At which biaxial strain in its plane does HfTe5 (single layer) attain a mean nearest-neighbour distance of 2.913 Å, to within 0.001 Å? This was determined from PBE calculations performed with GPAW. Calculations are available only at the following settings: -1.5, 0, +1.5 and +3 %.

The search started at -1.5 % with a result of 2.892 Å.

Because stretching a crystal usually moves its atoms apart, a value that is too low indicates on which side the target lies. The next run was therefore made at 0 % and yielded 2.899 Å.

A straight line through the last two runs reaches the target at about +3.0 %. The nearest available setting, +3 %, gives 2.914 Å.

With 2.914 Å at +3 %, the target of 2.913 Å is reached after three runs.

The following table gathers the runs described above, arranged in the order in which they were made.

\begin{tabular}{lr}
\hline
strain (\%) & mean nearest-neighbour distance (Å) \\
\hline
-1.5 & 2.892 \\
0 & 2.899 \\
3 & 2.914 \\
\hline
\end{tabular}